Finding the strain along [100] under uniaxial stress at which Zn3HgSe2S2 (Cm) reaches a given band gap

The task is to determine at which strain along [100] under uniaxial stress the band gap of Zn3HgSe2S2 (Cm) comes to 0.656 eV within 0.007 eV. Each run is a vdW-DF calculation in SIESTA 5.4.2. We start from structures that had already been relaxed with r2SCAN. In this exercise the calculations can be carried out only at the settings -1.5, -0.75, 0, +0.75 and +1.5 %, so the answer must be chosen from among these values.

A first calculation at +0.75 % yields 0.697 eV. The value is above the target. Since one run alone does not show the direction, we try 0 % next and obtain 0.730 eV. The straight line through the two latest runs meets the target at about +1.68 %. Taking the nearest available setting, +1.5 %, we find 0.660 eV. That is close enough to 0.656 eV to meet the tolerance, and the search is therefore finished.